Among 12 crystals with the zinc-blende structure, one with a band gap of 1.664 eV, to within 0.100 eV, is sought. Each candidate is calculated in turn with RPBE in GPAW. Structures used here come from an earlier relaxation with PBE.

Known values of the mean atomic mass for all candidates are given below.

| candidate | mean atomic mass (u) |
|---|---|
| SiC | 20 |
| AlSb | 74 |
| InAs | 95 |
| CdTe | 120 |
| BeTe | 68 |
| BeS | 21 |
| AlP | 29 |
| GaAs | 72 |
| ZnS | 49 |
| HgSe | 140 |
| GaSb | 96 |
| AlAs | 51 |

For crystals with the zinc-blende structure, earlier results link the mean atomic mass to the band gap: where the mean atomic mass is higher, the band gap is mostly smaller. The choice of candidates follows this.

GaAs comes first and gives a band gap of 0.326 eV. With the value too low, the next candidate is AlP, with a lower mean atomic mass (29 u). It yields 1.717 eV. This crystal satisfies the target, and no further candidates are needed.